The question is which of these 9 crystals of space group Cmmm has a maximum zone-centre phonon frequency without LO shift of 591 cm⁻¹, within 30 cm⁻¹. The maximum zone-centre phonon frequency without LO shift is calculated with PET-OMAD-S in UPET 0.3.1, one candidate at a time. For each candidate the mean atomic mass is already available, as listed here.

```json
[
  {"candidate": "YSc7N8", "mean atomic mass (u)": 32.23},
  {"candidate": "TlBiI4", "mean atomic mass (u)": 153.49},
  {"candidate": "TlAsI4", "mean atomic mass (u)": 131.15},
  {"candidate": "AlWO4", "mean atomic mass (u)": 45.80},
  {"candidate": "NbMo5", "mean atomic mass (u)": 95.44},
  {"candidate": "ZrTiN", "mean atomic mass (u)": 51.03},
  {"candidate": "RuSiO4", "mean atomic mass (u)": 32.19},
  {"candidate": "YTlBr4", "mean atomic mass (u)": 102.15},
  {"candidate": "TlSbI4", "mean atomic mass (u)": 138.96}
]
```

In earlier results for crystals of space group Cmmm, the mean atomic mass and the maximum zone-centre phonon frequency without LO shift mostly move in opposite directions. A higher mean atomic mass therefore points to a lower maximum zone-centre phonon frequency without LO shift, and that guides the choice.

The first candidate is YTlBr4, with a maximum zone-centre phonon frequency without LO shift of 196 cm⁻¹.

Too low. The next candidate is AlWO4, whose mean atomic mass is lower at 45.80 u, and it gives 867 cm⁻¹.

Too high. The next candidate is NbMo5, whose mean atomic mass is higher at 95.44 u, and it gives 260 cm⁻¹.

The result is below the target, so I moved to a crystal with a lower mean atomic mass, namely ZrTiN at 51.03 u. It gives 587 cm⁻¹.

That matches the target within the tolerance, so the search stops with this crystal.